# Finding the pressure that gives InAgPBr (P2/m) a target lattice parameter c

This search looks for the pressure that brings the lattice parameter c of InAgPBr (P2/m) to 9.6839 Å within 0.0100 Å, using the unnamed plane-wave code with PBEsol. The settings available for a run are 0, 1.5, 3 and 6 GPa, and nothing in between.

Our first setting is 1.5 GPa, which gives 9.6584 Å. Running 0 GPa next gives 9.7236 Å. This setting was chosen because the value was too low and pressure usually shortens the lattice parameters. This search finishes without a setting inside the tolerance. The target of 9.6839 Å sits between the results of the neighbouring settings 0 GPa and 1.5 GPa. The better of the two is 1.5 GPa, giving 9.6584 Å, and a straight line between them meets the target at roughly 0.9 GPa.